For Li3Ga (Fm-3m), we looked for the strain along [111] under uniaxial stress at which the transverse strain was -0.069 %, give or take 0.006 %. We ran MACE-MPA-0 in MACE at one setting after another. We could only run calculations at -1, -0.5, +0.5 and +1 %, so we limited the search to these settings.

The first run, at -1 %, gave 0.059 %. We were too high at this stage. Since a crystal that is stretched in one direction usually shrinks across it, we moved to +0.5 %, on the side that should correct this. That run gave -0.033 %. A straight line through the last two runs reached the target at about +1.09 %. The nearest setting available was +1 %, which gave -0.069 %. This met the target of -0.069 % within the tolerance, so we stopped.

To review the procedure, the table below shows every run in the order in which it was performed.

| strain (%) | transverse strain (%) |
|---|---|
| -1 | 0.059 |
| 0.5 | -0.033 |
| 1 | -0.069 |